We sought the biaxial strain in the (0001) plane at which the minimum direct gap of Al3AsP2 (P3m1) reached 2.789 eV to within 0.010 eV, using r2SCAN calculations in GPAW 26.7.0. The available runs covered -2.4, -1.6, -0.8 and 0 % and no other settings.

The search began at 0 %, with a result of 2.923 eV. Because the first run, at an extreme setting, already gave a value that was too high, the search could only move in one direction. -1.6 % came next and gave 2.829 eV. From a straight line through the last two points, the target lay at about -2.28 %. The run at -2.4 %, the nearest setting, gave 2.760 eV. The search ended without a match. -2.4 % and -1.6 % were adjacent settings whose results bracketed 2.789 eV, yet both fell outside the tolerance. -2.4 % came closest with 2.760 eV. Linear interpolation put the target at roughly -2.06 %.